The mean nearest-neighbour distance of ZnTe (zinc blende) is to be brought to 2.572 Å, within 0.001 Å, by adjusting the pressure. All runs use LDA in GPAW 26.7.0. The runs were restricted to 0, 0.5, 1, 1.5 and 2 GPa, and no other settings can be evaluated.

At 0.5 GPa, the initial calculation yields 2.579 Å. At this stage the result is too high. It is known that pressure usually brings the atoms closer together. The search therefore moves to 1.5 GPa, where the value is 2.565 Å. A straight line through the last two runs reaches the target at about 1.00 GPa. The nearest available setting, 1 GPa, gives 2.572 Å. The value is sufficiently close to the target of 2.572 Å, and the search is complete after three runs.